We have 9 crystals that contain beryllium and want the one with an effective hole mass of 0.335 mₑ, allowing 0.020 mₑ. The effective hole mass is calculated with r2SCAN in VASP 6.6.1 for one candidate at a time. From earlier calculations we already know the band gap of every candidate. Here they are:

| candidate | structure | band gap (eV) |
|---|---|---|
| NaBeAgSnSe4 | I-4 | 0.599 |
| Zn2BeSe2S | Imm2 | 2.648 |
| BeS | P4_2/mnm | 3.764 |
| ZnBeCd3Te4Se | C222 | 1.405 |
| MgZn2BeTe4 | P3m1 | 2.222 |
| BeHg2PbTe4 | R3m | 0.339 |
| BeSn2Pb3Te6 | C2/m | 0.314 |
| BeCdSeS | Pmm2 | 2.034 |
| Be2SiSnSb3As | P1 | 0.309 |

Earlier results tell us something useful here: among crystals that contain beryllium, the effective hole mass is mostly larger when the band gap is larger. The choice of candidates follows this trend.

Starting with BeSn2Pb3Te6, we get an effective hole mass of 0.226 mₑ. Too low. Next is NaBeAgSnSe4, whose band gap is larger, at 0.599 eV. Its result is 1.017 mₑ. From a linear estimate based on the last two runs, the target should lie at a band gap near 0.353 eV. The closest candidate left is BeHg2PbTe4, with 0.339 eV. Its result is 0.240 mₑ. This is where the search stops without a match. Going by the results so far and the rule we used to pick candidates, the crystal we want should have a band gap between 0.339 eV and 0.599 eV. None of the untried candidates falls in that window. The closest we got was BeHg2PbTe4, with 0.240 mₑ.